At which pressure does the elastic constant C44 of AlH3 (R-3c) reach 74 GPa, within 1 GPa? I answer this question with calculations using LDA in VASP 6.6.1. The available data are limited to the settings 0, 1.5, 3, 4.5 and 6 GPa.

I started the search at 0 GPa, where the value comes out as 60 GPa. I began at one end of the range of settings, and the result there was too low. All remaining candidates lie on the opposite side, so the second run uses 3 GPa. It gives 68 GPa. That step was in the right direction but too short. The next run, further on at 6 GPa, gives 74 GPa. With this result inside the tolerance, no further runs are needed. The search took three runs.

The following table gathers the runs described above in the order in which they were made.

| pressure (GPa) | C44 (GPa) |
|---|---|
| 0 | 60 |
| 3 | 68 |
| 6 | 74 |